You want to know what thickness of a film with (10-10) faces brings the electron affinity of CdTe (wurtzite) to 3.92 eV, give or take 0.03 eV. I find out with HSE06@PBE in GPAW. For the structures, I rely on relaxations done with PBE before the present calculations. The available runs cover 4, 8.1, 12.1 and 16.2 Å, with nothing in between.

At 16.2 Å, the first run comes out at 4.02 eV.

The first run was made at an extreme of the available settings, and the value obtained was too high. Only the settings on one side therefore remain, and 12.1 Å is taken next. It gives 3.91 eV.

That is within the tolerance, and the search stops here.